**Searching crystals of space group C2 for a given band gap**

To find a crystal with a band gap of 2.43 eV, within 0.20 eV, candidates from a set of 10 crystals of space group C2 are calculated one by one. The calculations use PBEsol in the unnamed plane-wave code.

For each candidate, the formation energy is already known from previous calculations. These values are listed below.

| candidate | formation energy (eV/atom) |
|---|---|
| AlGaP2S8 | −0.467 |
| SnPbSeS | −0.496 |
| Mg2Cd2HgTeSe4 | −0.686 |
| SiGe3Sn2N8 | −0.148 |
| W2MoSiGe5 | −0.086 |
| Si3CO8 | −2.347 |
| Ga3In2As3N2 | −0.171 |
| Ga9Pb | 0.035 |
| AlGaP2O8 | −2.429 |
| Cu4PdSn | −0.103 |

Among crystals of space group C2, earlier results suggest that the band gap mostly falls as the formation energy rises. The search uses this to choose the next candidate.

The first candidate is Ga9Pb, and its band gap comes out as 0.00 eV. To bring the result up, the search picks a crystal with a lower formation energy: Mg2Cd2HgTeSe4 (−0.686 eV/atom). It gives 0.88 eV. Too low, so the next choice is Si3CO8, whose formation energy is lower (−2.347 eV/atom). The result is 5.83 eV. The search ends here without a match. Judging by the results so far and by the rule that guided the search, the wanted crystal should have a formation energy between −2.347 eV/atom and −0.686 eV/atom, but none of the untried candidates lies in that range. The closest result was that of Mg2Cd2HgTeSe4, at 0.88 eV.